### Setting the density of HgSe (P3_221) by adjusting the strain along [1-100] under uniaxial stress

We want the strain along [1-100] under uniaxial stress at which HgSe (P3_221) has a density of 7.981 g/cm³, give or take 0.005 g/cm³, and find it with HSE06 in the unnamed plane-wave code. We can run calculations at -2.25, -1.5, -0.75 and 0 % and at no other settings.

At 0 %, the first value obtained is 7.877 g/cm³. The current value is too low. It is known that stretching a crystal usually lowers its density, so -0.75 % is the sensible next step. The run at -0.75 % gives 7.909 g/cm³. The linear estimate based on the last two results is about -2.44 %, so the next run is at -2.25 %, the nearest available setting. It gives 7.982 g/cm³. That is close enough to the target of 7.981 g/cm³, and the search stops after three runs.

The runs mentioned on this page are tabulated below in the sequence they were done.

| strain (%) | density (g/cm³) |
|---|---|
| 0 | 7.877 |
| -0.75 | 7.909 |
| -2.25 | 7.982 |